Screening crystals that contain aluminium for a given band gap

One candidate at a time, rev-vdW-DF2 calculations in CP2K 2026.2 give the band gap of 8 crystals that contain aluminium, until one reaches 3.35 eV within 0.10 eV. The geometries come from an earlier relaxation with PBE.

Below, the mean atomic mass is listed for each candidate. These values are already known.

| candidate | structure | mean atomic mass (u) |
|---|---|---|
| Al3GaAs3N | Cm | 48.7 |
| Al3GaIn2P2N4 | P1 | 41.5 |
| Al2SiGeO7 | Cm | 24.2 |
| Al4Ga3BN8 | Pm | 27.5 |
| Y4Sc2AlInN8 | P1 | 43.7 |
| YScAl2N4 | Pm | 30.5 |
| Al2Au3Pd3 | R-3m | 120.5 |
| Al6SbP5 | Pmm2 | 36.5 |

Within crystals that contain aluminium, earlier results link a higher mean atomic mass to a smaller band gap in most cases. This points the search to the next candidate.

1. First comes Al4Ga3BN8, whose band gap is 2.99 eV.
2. Since the value falls short of the target, Al2SiGeO7 follows, with a lower mean atomic mass of 24.2 u. It yields 3.39 eV.

This crystal is therefore the one sought, and the search ends after two runs.